# Screening crystals that contain tin for a target band gap

There are 13 crystals that contain tin to choose from. The aim is a band gap of 4.3 eV, within 0.1 eV. Candidates are calculated one after the other with HSE12s in VASP. All structures had already been relaxed with HSE06. This is a different method from the one used for the values. The following table gives one known value per candidate, the mean atomic mass.

| candidate | structure | mean atomic mass (u) |
|---|---|---|
| SnO2 | rutile | 50 |
| SnSiO4 | P6_3mc | 35 |
| SnSiO4 | F-43m | 35 |
| SnO2 | Pa-3 | 50 |
| SnSiO4 | P4_122 | 35 |
| SnO2 | Fd-3m | 50 |
| SnO2 | P6_3/mmc | 50 |
| SnSiO4 | Pmma | 35 |
| Zn4SiSn3P8 | C2 | 56 |
| SnO2 | fluorite | 50 |
| SiSn3O8 | P3m1 | 43 |
| Si3SnO8 | P3m1 | 28 |
| SnS | Cmcm | 75 |

For crystals that contain tin, earlier results link mean atomic mass and band gap. When the mean atomic mass is higher, the band gap is mostly smaller. This guides the search.

The search begins with Si3SnO8, which gives 5.6 eV.

This is above the target. A higher mean atomic mass should help. SnSiO4 (F-43m) has a mean atomic mass of 35 u, and its result is 5.4 eV.

The last two results define a straight line. That line reaches the target at a mean atomic mass of about 74 u. Of the candidates left, SnS is nearest (75 u). It yields 0.6 eV.

By a straight line through the last two results, the target lies near a mean atomic mass of 44 u. We take SiSn3O8, whose mean atomic mass of 43 u is closest among those left. It gives 4.3 eV.

The value meets the target of 4.3 eV. The search ends with this crystal.